The question is which of 12 crystals of space group P-6m2 has an elastic constant C12 of 54 GPa, within 6 GPa. The elastic constant C12 is calculated with MACE-MPA-0+D3(BJ) in MACE, one candidate after the other.

The following table gives the known formation energy of the candidates. All values are from earlier calculations.

```
candidate  formation energy (eV/atom)
AlInAg2O4                      -1.590
Al2TeSe                        -0.459
Y4As2S3                        -1.633
K2Hg2SbP                       -0.272
WMoS4                          -0.972
Sc2GaInO6                      -2.758
Mg2PBr                         -0.805
Lu2GaBiO6                      -2.705
Ga2SeS                         -0.656
Lu2AlGaO6                      -3.294
Sc2ZnSnO6                      -2.554
GaInTeSe                       -0.384
```

The choice follows a trend seen in earlier results for crystals of space group P-6m2. When the formation energy is higher, the elastic constant C12 is mostly lower.

The search begins with AlInAg2O4, which gives 84 GPa. Too high. We pick a candidate with a higher formation energy, WMoS4 (-0.972 eV/atom). The result is 68 GPa. The last two results give a linear estimate: a formation energy of about -0.431 eV/atom. Of the candidates left, Al2TeSe is closest, at -0.459 eV/atom. It gives 22 GPa. Linear estimate: a formation energy of about -0.816 eV/atom. Nearest remaining candidate: Mg2PBr (-0.805 eV/atom). Result: 55 GPa. This crystal meets the target of 54 GPa. The search ends here.